Screening films with (11-20) faces for a target electron affinity

Among 13 films with (11-20) faces, one with an electron affinity of 3.396 eV, within 0.080 eV, is sought. Candidates are calculated one at a time with HSEsol in VASP 6.6.1. All calculations use structures relaxed earlier with PBEsol.

The table lists the band gap of each candidate, as obtained in earlier calculations.

| candidate | crystal structure | film | band gap (eV) |
|---|---|---|---|
| ZnCdHgTe3(11-20) | P3m1 | 9.0 Å | 1.877 |
| Na2HCl(11-20) | – | 7 Å, Cl at the surface | 4.245 |
| AlInP2(11-20) | R3m | 8.0 Å | 2.052 |
| ZnCdTeSe(11-20) | P3m1 | 8.5 Å | 2.383 |
| Hg2TeSe(11-20) | R3m | 6.7 Å | 1.327 |
| MgZn2S3(11-20) | R3m | 3.8 Å | 4.362 |
| AlBSbAs(11-20) | R3m | 5.8 Å | 0.369 |
| GaInSb2(11-20) | P3m1 | 4.5 Å | 1.856 |
| MgZnTe2(11-20) | R3m | 6.6 Å | 2.545 |
| CaScTlN2(11-20) | R3m | 6.8 Å | 2.073 |
| LuCuIN(11-20) | P3m1 | 3.7 Å | 2.792 |
| ZnHgS2(11-20) | P3m1 | 7.9 Å | 2.483 |
| ScInSeS(11-20) | – | 7 Å, Se at the surface | 1.693 |

Earlier results for films with (11-20) faces show that a larger band gap mostly goes with a smaller electron affinity. This guides the choice among the candidates.

1. For GaInSb2(11-20), the first candidate, the electron affinity is 3.655 eV.
2. Too high, hence a larger band gap. AlInP2(11-20), at 2.052 eV, gives 3.948 eV.
3. The result for AlInP2(11-20) moved away from the target, against the rule of thumb, so band gap is not all that counts. The search goes on. To bring the value down, LuCuIN(11-20) with a larger band gap (2.792 eV) is calculated next: 2.207 eV.
4. The last two results, joined by a straight line, reach the target at a band gap of about 2.287 eV. Of the remaining crystals, ZnCdTeSe(11-20) with 2.383 eV is closest. It gives 3.643 eV.
5. By a straight line through the last two results, the target lies at a band gap of about 2.453 eV. ZnHgS2(11-20) (2.483 eV) is nearest and yields 4.106 eV.
6. Contrary to the rule of thumb, the value for ZnHgS2(11-20) departs from the target. Other factors than band gap matter, and the search goes on. To bring the value down, MgZnTe2(11-20) with a larger band gap (2.545 eV) is calculated next: 3.466 eV.

The result is within the tolerance, and this crystal is the one sought.